# Screening films with (100) faces that contain carbon for a target surface energy

Task: find which of 8 films with (100) faces that contain carbon has a surface energy of 2.3 J/m², within 0.1 J/m². Surface energy is calculated one candidate at a time with PBE in VASP 6.6.1.

The mean nearest-neighbour distance of each candidate is known from earlier calculations and is listed below.

| candidate | crystal structure | film | mean nearest-neighbour distance (Å) |
|---|---|---|---|
| HfNb2C3(100) | C2/m | 9.6 Å | 2.185 |
| Na4ZrCO6(100) | C2 | 4.7 Å | 1.831 |
| YNi2B2C(100) | I4/mmm | 3.5 Å | 1.809 |
| VWC(100) | Pmn2_1 | 5.9 Å | 2.001 |
| Hf4CN(100) | Cmmm | 3.8 Å | 2.204 |
| Li2CN2(100) | I4/mmm | 5.6 Å | 1.547 |
| TaNbCN(100) | Imm2 | 7.5 Å | 2.142 |
| Si2SnC3(100) | Imm2 | 9.7 Å | 1.897 |

The choice is guided by earlier results for films with (100) faces that contain carbon: where the mean nearest-neighbour distance is larger, the surface energy is mostly higher as well.

VWC(100) is calculated first and gives 3.5 J/m². The result is above target. Next is YNi2B2C(100), with a smaller mean nearest-neighbour distance of 1.809 Å, giving 2.1 J/m². Estimating linearly, the target corresponds to a mean nearest-neighbour distance of about 1.836 Å. Na4ZrCO6(100), at 1.831 Å, is run next and gives 0.5 J/m². Na4ZrCO6(100) does not follow the rule of thumb. Its result moved away from the target, so mean nearest-neighbour distance alone does not decide. Si2SnC3(100) follows, chosen for its larger mean nearest-neighbour distance of 1.897 Å. Result: 2.3 J/m². The result lies within the tolerance, so the search stops at this crystal.